For Li2GeTeO6 (R3), we look for the biaxial strain in the (0001) plane giving a volume per atom of 10.06 Å³, accepting results within 0.02 Å³. The calculations use PBE in VASP 6.6.1. Only the settings -1, 0, +1 and +2 % are available for runs in this workflow.

At 0 %, the initial run yields 9.79 Å³. At this point the result is too low. It is known that stretching a crystal usually gives it more volume, so the search moves to +1 %, obtaining 9.93 Å³.

The last two runs, joined by a straight line, point to about +1.9 %. Running at the nearest available setting, +2 %, gives 10.07 Å³. This meets the target of 10.06 Å³ within the tolerance, which concludes the search.